Target mean nearest-neighbour distance for ZrHf (WC type): search over thickness of a film with (11-20) faces

At which thickness of a film with (11-20) faces does the mean nearest-neighbour distance of ZrHf (WC type) reach 3.09 Å, within 0.01 Å? We answer this with PBE calculations in the unnamed plane-wave code. The setting can take the values 6.4, 9.7, 12.9 and 16.1 Å, and runs at intermediate settings are not possible.

The search begins at 9.7 Å, which gives 3.04 Å. This is too low, and one run does not show which way to go. A second run at 12.9 Å gives 3.07 Å.

The value moved toward the target without reaching it. At 16.1 Å, further on, the result is 3.09 Å. With this, the target is met and the search is complete.